### Share of B replaced by Al as a control on the maximum zone-centre vibration frequency of BP (zinc blende)

Calculations with PBE in VASP 6.6.1 serve to locate the share of B replaced by Al at which BP (zinc blende) reaches a maximum zone-centre vibration frequency of 554.9 cm⁻¹, within 20.0 cm⁻¹. Runs are possible at 0, 25, 50, 75 and 100 % only, so the answer has to be one of these settings.

Starting at 25 %, the calculation gives 689.0 cm⁻¹. The result lies above the target. To find out which way to move, the next run is made at 75 %, which gives 563.0 cm⁻¹. Here the target of 554.9 cm⁻¹ is met within the tolerance, after two runs in total.